We look for the biaxial strain in the (111) plane at which the volume per atom of TiC (rock salt) equals 10.325 Å³, allowing a tolerance of 0.020 Å³. The answer comes from calculations with PBE in CP2K. The data set covers the settings 0, +1, +2 and +3 % and no others.

A first calculation at 0 % yields 10.191 Å³. The value so far is too low. Since stretching a crystal usually gives it more volume, the next setting to try is +1 %, which gives 10.335 Å³. This is within the tolerance, so the search ends here.